This entry searches 10 crystals that contain oxygen for one with a volume per atom of 14.9 Å³, within 0.2 Å³. Candidates are calculated one by one with vdW-DF-C09 in SIESTA. Known mean atomic mass for each candidate:

| candidate | mean atomic mass (u) |
|---|---|
| BaReO3 (P6_3mc) | 74 |
| NbInSi2O8 (I-4m2) | 33 |
| GeSnO4 (I-4m2) | 43 |
| SiO2 (rutile) | 20 |
| Ba2ZrHfO6 (P4/mmm) | 64 |
| Ta3NbN4O4 (Cm) | 63 |
| ZrHfO4 (P-4m2) | 56 |
| BaTiO3 (P4mm) | 47 |
| Ba2TiSnO6 (Fm-3m) | 54 |
| ScTaPb2O6 (Fm-3m) | 74 |

In earlier data on crystals that contain oxygen, candidates whose mean atomic mass is higher mostly also have a volume per atom that is larger. The next pick relies on this.

1. Run 1 is BaTiO3. Its volume per atom comes out as 12.7 Å³.
2. Too low, so the search moves to a higher mean atomic mass. Ba2ZrHfO6 has 64 u and gives 14.6 Å³.
3. That is too low. So the next candidate has a higher mean atomic mass: BaReO3, with 74 u. It gives 14.9 Å³.

That matches 14.9 Å³. Search done after three runs.